We seek the strain along [001] under uniaxial stress at which ScTaSi2O8 (I-4m2) has a density of 5.40 g/cm³, to within 0.01 g/cm³, and determine it with MACE-MPA-0+D3(BJ) calculations in MACE 0.3.16. We are restricted to the settings -2, -1, 0, +1 and +2 %, since these are the only ones for which calculations can be run.

The search starts at +2 %, where the calculation gives 5.32 g/cm³. The value so far is too low. Since stretching a crystal usually lowers its density, the next setting lies on the side that corrects this, and it is +1 %. It gives 5.34 g/cm³. The last two runs, joined by a straight line, point to roughly -2.0 %. At -2 %, the nearest available setting, the result is 5.41 g/cm³. That is within the tolerance, and the search stops here.